## Adjustment of share of Pb replaced by Sr to a target lattice parameter a in PbS (rock salt)

The question is at which share of Pb replaced by Sr the lattice parameter a of PbS (rock salt) reaches 5.902 Å, within 0.004 Å. It is answered by calculations with PBEsol in VASP 6.6.1. At settings other than 0, 25, 50, 75 and 100 %, no runs could be done.

The search begins at 75 %, where the result is 5.955 Å.

This value is too high. Since a single run does not indicate in which direction to proceed, a second run is made at 25 %. It gives 5.918 Å.

A straight line fitted through the two latest points meets the target near 3 %. The closest setting available, 0 %, yields 5.902 Å.

This lies within the tolerance, and the search ends after three runs.

Each of the runs discussed above appears in the table below, in order of execution.

| share replaced (%) | a (Å) |
|---|---|
| 75 | 5.955 |
| 25 | 5.918 |
| 0 | 5.902 |